### A search of films with (010) faces for a specified band gap

Using r2SCAN in the unnamed code, the band gap is calculated for one candidate after another, in order to find which of 11 films with (010) faces reaches 0.53 eV within 0.07 eV.

The mean nearest-neighbour distance of each candidate is known from earlier calculations and is listed below.

```
candidate       crystal structure                     film  mean nearest-neighbour distance (Å)
ScAlN2(010)                Pna2_1                   13.7 Å                                1.908
MgAl5(010)                   C2/m                    5.8 Å                                2.798
Y2AlRe2Sb(010)               Amm2                    6.3 Å                                2.662
Al2SiGeO7(010)                 Cm                    3.9 Å                                1.745
YCN(010)                     C2/m                    9.3 Å                                1.665
W2Si3Ge(010)                 Amm2                   11.5 Å                                2.541
Sc2Pt3Si2(010)               Pbam                    8.7 Å                                2.537
ScWO4(010)                   Cmmm                    6.9 Å                                1.969
AlGa2SbP2(010)                  –  12 Å, Sb at the surface                                2.378
Ag2S3(010)                   Fdd2                   12.3 Å                                2.229
Al5As2P3(010)                Imm2                    9.8 Å                                2.372
```

The choice is guided by earlier results for films with (010) faces: where the mean nearest-neighbour distance is larger, the band gap mostly takes a smaller value.

Starting with MgAl5(010), the calculated band gap is 0.00 eV. To raise the result, the search moves to a smaller mean nearest-neighbour distance: Y2AlRe2Sb(010), with 2.662 Å, gives 0.00 eV. Since the value is too low, a candidate with a smaller mean nearest-neighbour distance is chosen, namely Sc2Pt3Si2(010) (2.537 Å). The calculation gives 0.00 eV. The result lies below the target. The next choice is therefore Al5As2P3(010), whose mean nearest-neighbour distance of 2.372 Å is smaller. Its result is 1.37 eV. The value is too high. Taking AlGa2SbP2(010) next, whose mean nearest-neighbour distance is 2.378 Å and thus larger, gives 0.49 eV. With 0.49 eV, AlGa2SbP2(010) meets the target of 0.53 eV. In total, five runs were needed.